This search looks for the pressure that gives Rb2SnCl6 (Fm-3m) a band gap of 2.960 eV. The tolerance is 0.007 eV. Each run uses r2SCAN in VASP. The search is limited to 0, 0.5, 1, 1.5 and 2 GPa. Runs cannot be made at any other setting.

The search starts at 1.5 GPa. The result is 2.941 eV. That is too low. The direction is not yet known. A second run goes at 0.5 GPa. It gives 3.012 eV. A straight line through the last two runs reaches the target at about 1.23 GPa. The nearest available setting is 1 GPa. It gives 2.974 eV. 1 GPa and 1.5 GPa are neighbouring settings. The target of 2.960 eV lies between their results. Neither result is within the tolerance. The closest is 1 GPa, at 2.974 eV. A straight line between the two results reaches the target at about 1.21 GPa.

The table lists all runs described above. They appear in the order they were made.

| pressure (GPa) | band gap (eV) |
|---|---|
| 1.5 | 2.941 |
| 0.5 | 3.012 |
| 1 | 2.974 |